## The strain along [0001] under uniaxial stress that gives MgZnSe2 (R-3m) a chosen volume per atom

At which strain along [0001] under uniaxial stress does the volume per atom of MgZnSe2 (R-3m) reach 19.89 Å³? A deviation of 0.02 Å³ is allowed. The runs use PBEsol in SIESTA. The settings at which a calculation may be performed are restricted to -2, -1, 0, +1 and +2 %.

The first result is 19.68 Å³. It comes from the run at 0 %.

So far the result was too low. It is known that stretching a crystal usually gives it more volume. That pointed to +1 % as the next setting. The run gave 19.78 Å³.

A linear estimate puts the target near +2.1 %. The nearest setting available is +2 %. There the result is 19.88 Å³.

This meets the target. The setting is +2 %, and the value is 19.88 Å³.